Calculations with PBEsol in FLEUR, done one candidate at a time, were used to find which of 11 crystals of space group R3 has a band gap of 3.0 eV, within 0.2 eV. Known beforehand for each candidate is its mean atomic mass:

| candidate | mean atomic mass (u) |
|---|---|
| VCr3Si4 | 40 |
| Ir4Si3Ge | 116 |
| Mn3FeSi4 | 42 |
| Al5InN6 | 28 |
| GaAu4Sb | 163 |
| Y3AlO6 | 39 |
| Lu2InSbO6 | 68 |
| InAu4Sn | 170 |
| NaLiNb2O6 | 31 |
| Al3GaO6 | 25 |
| ZnCdSiGeO6 | 37 |

Previous results for crystals of space group R3 say that a higher mean atomic mass mostly means a smaller band gap, at least within this group. The search relies on that.

1. Lu2InSbO6 first: 2.2 eV.
2. That is below target. Next is VCr3Si4, with a lower mean atomic mass of 40 u. Result: 0.0 eV.
3. VCr3Si4 breaks the expected trend, which shows that mean atomic mass does not account for everything. Since the value is too low, a lower mean atomic mass is needed. Al3GaO6, with 25 u, gives 4.8 eV.
4. A linear estimate through the last two runs gives about 31 u in mean atomic mass. The closest candidate not yet run is NaLiNb2O6, at 31 u. It gives 3.1 eV.

This crystal meets the target within the tolerance. Total: four runs.